## Picking a crystal from crystals that contain nitrogen by its density

In this example we had 9 crystals that contain nitrogen and wanted to find one with a density of 8.57 g/cm³, within 0.20 g/cm³. We calculated the density with PBE in VASP 6.6.1, one candidate at a time. To guide the search, we used the mean atomic mass, which was already known for all candidates. The table below gives it.

```
candidate	mean atomic mass (u)
HfNbN2 (R-3m)	74.9
GaInB2N4 (P-42m)	32.8
CrN (NiAs type)	33.0
Sr2HN (R-3m)	47.6
Ti2CrN3 (Immm)	31.6
TiSn2N4 (I-42d)	48.8
Nb6CN2 (P-31m)	66.4
TaNbCN (Imm2)	75.0
TiMoN (C2)	52.6
```

We used a trend seen in earlier results for crystals that contain nitrogen: those with a higher mean atomic mass mostly had a higher density. This guided which candidate we picked. The search started with Sr2HN. The calculation gave 3.93 g/cm³. This was too low, so next we chose a crystal with a higher mean atomic mass: TaNbCN, whose mean atomic mass is 75.0 u. It gave 11.07 g/cm³. Using a linear estimate from the last two results, we expected the target at a mean atomic mass of about 65.4 u. Among the remaining candidates, Nb6CN2 was nearest, at 66.4 u. It gave 8.04 g/cm³. The last value was too low, so we looked for a higher mean atomic mass. With 74.9 u, HfNbN2 fit, and it gave 11.06 g/cm³. At this point the search stopped without a match. Based on the results so far and the rule that guided the search, the crystal we wanted should have had a mean atomic mass between 66.4 u and 74.9 u, but none of the untried candidates fell in that range. The closest result came from Nb6CN2, with 8.04 g/cm³.